I want to find, among 11 crystals that contain silver, one with an electron mean free path at 300 K of 36.99 nm, within 1.00 nm. I compute the candidates one after another with PBEsol in the unnamed code. Earlier calculations give the following Drude plasma energy for the candidates.

```
candidate   structure  Drude plasma energy (eV)
AgO          P4_2/mmc                       3.4
TiCu4Ag         F-43m                       3.6
AlAgPtRu        F-43m                       4.9
CuAg3      Cu3Au type                       8.5
AgPtW2           Pmm2                       4.5
CuAg3          I4/mmm                       8.9
AlAg             Pmmn                       6.5
Al4Ag          I4/mmm                       9.1
AgPd             Pmmn                       5.2
Ag2AuSb         P-3m1                       7.7
Cu3AgPt2         P3m1                       6.9
```

In earlier results for crystals that contain silver, the ones with a higher Drude plasma energy have mostly shown a longer electron mean free path at 300 K. This guides which candidate I try next.

I begin with AgPd and obtain an electron mean free path at 300 K of 23.55 nm.

With the result below the target, I go to a higher Drude plasma energy and calculate Cu3AgPt2 (6.9 eV). It gives 28.68 nm.

The last value is too low. I continue with CuAg3 (Cu3Au type), whose Drude plasma energy of 8.5 eV is higher, and get 37.69 nm.

With this crystal the target is met, and I end the search after three runs.